Here is the question. At which biaxial strain in the (110) plane does the density of LaAs (rock salt) reach 6.159 g/cm³, within 0.006 g/cm³? We answer it with PBE+D4 calculations in CP2K. The catch is that runs exist for -1.5, -1, -0.5 and 0 % and for nothing in between.

Start with 0 %. The value comes out at 6.118 g/cm³. The value came out too low. What we know is that stretching a crystal usually lowers its density. So -0.5 % is the sensible next step. It gives 6.159 g/cm³. That is close enough to the target. The search took two runs.